# A search among crystals of space group P4/mmm that contain nitrogen for a chosen elastic constant C11

Using MACE-MPA-0 in MACE, I calculated the elastic constant C11 for one candidate at a time, to find which of 10 crystals of space group P4/mmm that contain nitrogen reaches 465.0 GPa within 6.0 GPa. For each candidate, the formation energy has been calculated previously and is given in the following table.

```
candidate	formation energy (eV/atom)
ScInN2	-0.803
ScGaN2	-0.923
ZrNbCN	-1.145
YAlN2	-1.034
ZrVCN	-1.000
Fe2Mo2N	-0.017
CrMoN2	-0.264
TaMoN2	-0.527
ScBN2	-0.001
ScAlN2	-1.429
```

Among crystals of space group P4/mmm that contain nitrogen, a higher formation energy has mostly gone together with a lower elastic constant C11 in earlier results, and this guided the search.

The first calculation, for YAlN2, gave 343.3 GPa. Since this falls short of the target, I turned to a crystal with a lower formation energy, namely ScAlN2 (-1.429 eV/atom), and obtained 460.8 GPa. This is the crystal sought. The search took two runs in total.